## Finding the biaxial strain in the (001) plane that gives NiPt3Si4 (Pm) the wanted density

We want to find the biaxial strain in the (001) plane at which NiPt3Si4 (Pm) has a density of 10.891 g/cm³, give or take 0.020 g/cm³. To find it, we run PET-OMAD-S in UPET. We can only run the calculation at a fixed set of settings, namely -2, -1, 0, +1 and +2 %.

The first run, at 0 %, gives 11.106 g/cm³.

The value so far is too high. We know that stretching a crystal usually lowers its density, so the next setting should lie on the side that corrects this. That points to +1 %, which gives 10.998 g/cm³.

A straight line through the last two results hits the target at roughly +2.0 %. The nearest setting to that is +2 %, which gives 10.890 g/cm³.

That meets the target of 10.891 g/cm³ within the tolerance. The search took three runs in total.